For ScInN2 (R-3m), I searched for the biaxial strain in the (0001) plane that sets its band gap to 1.778 eV, within 0.010 eV, using PBEsol in VASP. Only the following settings could be computed: -0.75, 0, +0.75 and +1.5 %.

I started at 0 % and got 1.813 eV. Too high, but a single run does not show which way the value moves. A second run at -0.75 % gives 1.745 eV. In the end no setting did the job. -0.75 % and 0 % are neighbours in the range, and the target of 1.778 eV lies between their results, but neither lands within the tolerance. The closer of the two is -0.75 %, with 1.745 eV. A straight line between them would reach the target at about -0.39 %.